# Crystals of four elements: locating a crystal with a prescribed formation energy

Among 11 crystals of four elements, the aim was to find one with a formation energy of −2.204 eV/atom within 0.030 eV/atom. The formation energy was calculated for one candidate at a time with LDA in SIESTA 5.4.2. The mean nearest-neighbour distance of each candidate, known from earlier calculations, is listed below.

| candidate | mean nearest-neighbour distance (Å) |
|---|---|
| AlInSbP (P3m1) | 2.51 |
| Li4Cr3NiO8 (R-3m) | 1.98 |
| Al2Ga2InP5 (Cm) | 2.37 |
| AlGaIn4Sb6 (Cm) | 2.73 |
| Ga4In4As3P5 (P1) | 2.43 |
| Ti2Mo2CN (I-4m2) | 2.01 |
| GaInTeSe (Cm) | 2.60 |
| ZnInSbTe (R3m) | 2.66 |
| NiCuAgSn (F-43m) | 2.65 |
| Na2Li2AsBr (R3m) | 2.65 |
| Al4Ni2AgRh (P4/mmm) | 2.53 |

Among crystals of four elements, earlier results showed that the formation energy was mostly higher where the mean nearest-neighbour distance was larger, and candidates were chosen accordingly.

The initial candidate, Al2Ga2InP5, gave a formation energy of −0.430 eV/atom. The value was above the target. A crystal with a smaller mean nearest-neighbour distance, Li4Cr3NiO8 at 1.98 Å, was calculated next and yielded −2.192 eV/atom. The search was concluded with Li4Cr3NiO8, which yielded −2.192 eV/atom after two runs.